The goal was to identify which of 11 films that contain oxygen has an electron affinity of 5.399 eV to within 0.100 eV. For this purpose, the electron affinity was calculated with PBE in CP2K, one candidate after another. The structures entering the calculations were taken from an earlier relaxation with PBEsol.

For each candidate, the band gap obtained in earlier calculations is given in the table below.

| candidate | crystal structure | film | band gap (eV) |
|---|---|---|---|
| ScAlO3(11-20) | R3c | 7.6 Å | 3.72 |
| MgZnCdO3(010) | Cm | 10.0 Å | 1.28 |
| NbAlO4(001) | C2/m | 6.2 Å | 3.73 |
| V2O5(010) | Pmmn | 11.6 Å | 1.25 |
| KY2AgO4(010) | C2/m | 3.4 Å | 2.09 |
| Ga2O3(0001) | R-3c | 11.2 Å | 2.81 |
| La3YO6(11-20) | P3m1 | 7.7 Å | 2.83 |
| MgO(110) | – | 10 Å, Mg at the surface | 2.03 |
| SnSiO4(010) | Cmmm | 6.4 Å | 1.71 |
| Zn2SiO4(110) | I-42d | 5.0 Å | 2.81 |
| Na2TaNbO6(11-20) | R-3 | 8.2 Å | 2.56 |

Earlier results for films that contain oxygen link a larger band gap to a smaller electron affinity in most cases, and this tendency served as a guide in choosing among them.

The search started with Ga2O3(0001), whose electron affinity comes out as 4.151 eV. As the value lies below the target, the search continued with KY2AgO4(010), which has a smaller band gap of 2.09 eV and gives 1.682 eV. The value for KY2AgO4(010) departs further from the target, against the expected trend, so the band gap evidently does not determine the outcome on its own. We nevertheless continued the search. As the value lies below the target, the search continued with V2O5(010), which has a smaller band gap of 1.25 eV and gives 5.365 eV. The crystal thus meets the target of 5.399 eV within the tolerance and is the one the search was aimed at.